At which biaxial strain in the plane normal to [001] does the minimum direct gap of BaTiO3 (P4mm) come to 2.21 eV? The answer is found by calculations with PBE in the unnamed code. A deviation of up to 0.03 eV is accepted. The available settings are limited to -4.36, -0.81, -0.74, -0.56, 0, +2.06 and +4.12 %.

The starting setting is -0.56 %. The calculated value there is 2.45 eV. This value is too high. A single run does not show which direction lowers it. A second run is therefore made at +4.12 %. It gives 2.02 eV.

A straight line through the last two runs reaches the target at about +2.052 %. The nearest available setting is +2.06 %. The run at +2.06 % gives 2.20 eV. This value, 2.20 eV at +2.06 %, lies within the tolerance. The search is complete after three runs.

The table below lists all runs described above, in the order in which they were made.

```
strain (%)  minimum direct gap (eV)
-0.56                          2.45
4.12                           2.02
2.06                           2.20
```